The question is which biaxial strain in the (100) plane brings the strain normal to the plane of WMo6C7 (Cm) to 0.5 %, within 0.1 %. It is answered by PBE calculations carried out with VASP. Runs are available at -2, -1, +1 and +2 % and at no intermediate or further settings.

Starting at +1 %, the calculated value is −0.5 %.

Because a crystal that is stretched in a plane usually gets thinner across it, a value that is too low indicates which side to search. The next setting was −1 %, and the result was 0.5 %.

This is sufficiently close to the target of 0.5 %, so the search ends after two runs.